At what pressure does In3Ni2Cu3Pd4 (P3m1) reach a lattice parameter a of 4.3494 Å, to within 0.0040 Å? I run PET-OMat-S calculations in UPET to answer that. Keep in mind that the setup allows 0, 3, 6 and 9 GPa and nothing else.

Starting at 0 GPa, I get a value of 4.4072 Å.

At this point the result is too high, and pressure usually shortens the lattice parameters. That points to 6 GPa, and the run there gives 4.3479 Å.

This meets the target 4.3494 Å within the tolerance, so no further runs are needed.

Interpolating between the runs, exactly 4.3494 Å would come at about 5.85 GPa.